**Finding a target ionisation energy among films with (110) faces that contain carbon**

This part of the data set asks which of 9 films with (110) faces that contain carbon has an ionisation energy of 2.99 eV, within 0.09 eV. The ionisation energy is calculated for one candidate at a time with PBEsol in Quantum ESPRESSO. Earlier calculations give the band gap for every candidate, as shown in the following table.

| candidate | crystal structure | film | band gap (eV) |
|---|---|---|---|
| TiC(110) | zinc blende | 10.0 Å | 0.25 |
| SiC(110) | zinc blende | 6.2 Å, H-capped | 2.34 |
| BPC2(110) | P222_1 | 11.4 Å | 0.37 |
| C(110) | diamond | 15.1 Å, H-capped | 2.01 |
| SiCO4(110) | C222_1 | 13.3 Å | 2.88 |
| CdCN2(110) | I-42d | 10.3 Å | 2.20 |
| SnC(110) | zinc blende | 7.1 Å, H-capped | 2.10 |
| Li4PC2N3(110) | Amm2 | 4.0 Å | 3.36 |
| CaC2(110) | I4/mmm | 16.2 Å | 1.12 |

Among films with (110) faces that contain carbon, earlier results suggest that a larger band gap mostly goes with a higher ionisation energy. The search uses this to choose the next candidate. The search starts with Li4PC2N3(110), whose ionisation energy turns out to be 4.94 eV. Too high, so the next choice is C(110), whose band gap is smaller (2.01 eV). The result is 2.99 eV. This crystal meets the target of 2.99 eV, which ends the search.